The question addressed here is which of 12 crystals that contain indium has a minimum optical phonon frequency of 60.23 cm⁻¹, within 2.00 cm⁻¹. The minimum optical phonon frequency is calculated for one candidate at a time with PET-OMAD-S in UPET 0.3.1.

Earlier calculations provide the bulk modulus of each candidate, as listed in the following table.

```
candidate       structure  bulk modulus (GPa)
AlGaIn6P8              Pm                68.6
Ga3In2Sb3N8            Pm               100.5
Ga2In3As3P2           R3m                60.9
InBAsP               Pmm2                89.3
InNiBi       half-Heusler                81.5
GaInO3           P6_3/mmc               178.7
InP              P4_2/mnm                59.6
AlGaInSb3            Imm2                45.8
AlIn2As2P           I-4m2                61.6
AlIn4Sb5            I-4m2                43.3
In6SbAs5               Cm                51.3
In6SbAs3P2             Cm                53.9
```

Among crystals that contain indium, previous calculations indicate that a higher bulk modulus generally accompanies a higher minimum optical phonon frequency. The search is directed accordingly. The first candidate is GaInO3, and its minimum optical phonon frequency comes out at 82.63 cm⁻¹. As the result is too high, Ga3In2Sb3N8 is chosen next, its bulk modulus of 100.5 GPa being lower. It produces 60.36 cm⁻¹. The value lies within the tolerance of the target, and the crystal sought has been identified after two runs.